### Biaxial strain in its plane as a control on the ionisation energy of ZnCdCl4 (single layer)

Calculations with PBE in GPAW 26.7.0 serve to locate the biaxial strain in its plane at which ZnCdCl4 (single layer) reaches an ionisation energy of 7.93 eV, within 0.01 eV. Runs are possible at 0, +1.2, +2.4 and +3.6 % only, so the answer has to be one of these settings.

With the setting at +2.4 %, the first result is 7.96 eV. The result lies above the target. To find out which way to move, the next run is made at 0 %, which gives 7.89 eV. Linear estimation from the last two runs gives about +1.4 %. At +1.2 %, the closest setting available, the result is 7.93 eV. Here the target of 7.93 eV is met within the tolerance, after three runs in total.

For reference, each run described above appears in the following table, in order of execution.

\begin{tabular}{lr}
\hline
strain (\%) & ionisation energy (eV) \\
\hline
2.4 & 7.96 \\
0 & 7.89 \\
1.2 & 7.93 \\
\hline
\end{tabular}